Finding the shear strain between [010] and [001] that gives TiO2 (Pbca) a chosen minimum direct gap

The shear strain between [010] and [001] is adjusted until the minimum direct gap of TiO2 (Pbca) lies within 0.009 eV of 2.365 eV. Each run uses LDA as implemented in SIESTA. The structures were not relaxed at the level used here. They were relaxed beforehand with r2SCAN. The available runs cover the settings 0, +2.25, +4.5 and +6.75 %. No other setting can be run.

The search begins at 0 %, which gives 2.178 eV. The first run was made at an extreme setting. Its result was too low. This left only the settings on one side as candidates. The next choice was +4.5 %, which gave 2.262 eV. The change was in the right direction but insufficient. The search continues at +6.75 %, which yields 2.365 eV. The result meets the target of 2.365 eV within the tolerance. No further run is needed, and the search ends after three runs.

The runs described above are summarised below in chronological order.

| strain (%) | minimum direct gap (eV) |
|---|---|
| 0 | 2.178 |
| 4.5 | 2.262 |
| 6.75 | 2.365 |